# Locating the strain along [0001] under uniaxial stress at which Al2GaIn3N6 (P3m1) attains a given mean nearest-neighbour distance

We seek the strain along [0001] under uniaxial stress at which the mean nearest-neighbour distance of Al2GaIn3N6 (P3m1) equals 1.9822 Å to within 0.0007 Å. The calculations use PBEsol as implemented in VASP. Runs are limited to -3, -2, -1 and 0 %, and no intermediate settings are available.

Starting at 0 %, we obtain 1.9919 Å.

So far the value is too high. It is known that stretching a crystal usually moves its atoms apart. The search therefore moves to -1 %, which gives 1.9870 Å.

The last two results define a straight line that meets the target at about -2.0 %. At -2 %, the nearest setting available, the value is 1.9826 Å.

The target value is thus reached within the tolerance, and the search ends at this point.